# Target lattice parameter a of Ti2HgN2 (P4mm): scan over pressure

This search looked for the pressure at which Ti2HgN2 (P4mm) had a lattice parameter a of 3.82 Å, within 0.01 Å. All runs used PET-OMAD-S in UPET. Calculations were possible only at 0, 5, 10 and 15 GPa, so the search was restricted to these settings.

At 0 GPa, the first calculation gave 3.86 Å.

The result was too high, and it is known that pressure usually shortens the lattice parameters. The search therefore moved to 5 GPa, which gave 3.82 Å. That result was close enough to 3.82 Å, so the search stopped after two runs.